# Searching crystals with the zinc-blende structure for a given refractive index

Find, among 9 crystals with the zinc-blende structure, one with a refractive index of 2.32 within 0.04. Each candidate is calculated in turn with LDA in Quantum ESPRESSO. Before these calculations, the crystal structures were relaxed with PBEsol.

From earlier calculations, the candidates have the following values of band gap.

| candidate | band gap (eV) |
|---|---|
| AlN | 3.2 |
| BeO | 6.7 |
| GeC | 1.6 |
| BP | 1.2 |
| SiC | 1.3 |
| GaP | 1.4 |
| MgS | 3.2 |
| AlP | 1.5 |
| BeS | 2.9 |

Guide: in earlier results for crystals with the zinc-blende structure, the refractive index is mostly lower where the band gap is larger. We start with SiC: 2.64. Too high, so the next pick has a larger band gap: AlN, 3.2 eV, giving 2.13. By a straight line through the last two points, the target needs a band gap near 2.5 eV. BeS, with 2.9 eV, is closest among the rest and yields 2.32. This is the crystal sought, found after three runs.